### Setting the density of Si3Ge7 (Imm2) by varying the share of Si replaced by Sn

We search for the share of Si replaced by Sn at which the density of Si3Ge7 (Imm2) equals 4.4 g/cm³ within 0.1 g/cm³, using PET-OMat-S in UPET. Runs can only be done at 0, 33.3, 66.7 and 100 %. Nothing in between is available.

We start at 33.3 % and obtain 4.7 g/cm³. The value is above the target. To find the direction, a second run is made at 66.7 %, giving 5.0 g/cm³. Since the last step led away from the target, we go to the other side, to 0 %, and obtain 4.3 g/cm³. This meets the tolerance, which ends the search after three runs.